# The change in volume per atom of point defects in crystals that contain nitrogen: finding a suitable crystal

The problem is to find which of 13 point defects in crystals that contain nitrogen has a change in volume per atom of 4.1 %, within 0.3 %. The change in volume per atom is calculated with PET-MAD-S 1.6+D3(BJ) in UPET, for one candidate at a time.

The distance to the site's neighbours of each candidate is known from earlier calculations and is listed in the following table.

\begin{tabular}{lrrr}
\hline
candidate & crystal structure & defect & mean distance to neighbours (Å) \\
\hline
Al2InN3 & Cmc2\_1 & Sn-doped, cell of 24 atoms & 2.053 \\
AlGa5P2N4 & Cm & 8.33\% C & 1.985 \\
Al2PN & P3m1 & Pb-doped, cell of 36 atoms & 2.549 \\
Y2ScGaN4 & R3m & Ba-doped, cell of 32 atoms & 2.583 \\
Ge3N4 & P6\_3/m & 6.25\% O & 1.902 \\
Sc3AlN4 & R-3m & Pb-doped, cell of 32 atoms & 2.288 \\
Ta3NbN4 & Cmm2 & 12.5\% S & 2.339 \\
In6As5N & P31m & Ga-doped, cell of 36 atoms & 1.971 \\
Ga2In2AsPN2 & Pm & Si-doped, cell of 24 atoms & 2.339 \\
Sc2Ga3InN6 & Pm & Sn-doped, cell of 24 atoms & 2.191 \\
Y3Al2GaIn2N8 & Cm & Zr-doped, cell of 32 atoms & 2.232 \\
Si5GeN8 & I-4 & Al-doped, cell of 28 atoms & 1.849 \\
GaIn3N4 & Cm & Ge-doped, +1.2\% biaxial strain in the (001) plane, cell of 32 atoms & 1.947 \\
\hline
\end{tabular}

For point defects in crystals that contain nitrogen, earlier results indicate that the change in volume per atom is mostly larger where the distance to the site's neighbours is larger. The choice of candidate is guided accordingly.

The first calculation, for Ge3N4 with 6.25% O, yields a change in volume per atom of 0.3 %. The result falls short of the target. We therefore turn to Pb-doped Sc3AlN4, whose distance to the site's neighbours is larger at 2.288 Å, and obtain 2.1 %. As the result is too low, we proceed to Pb-doped Al2PN, whose distance to the site's neighbours of 2.549 Å is larger. The calculation gives 3.8 %. This meets the requirement, and the search is complete after three runs.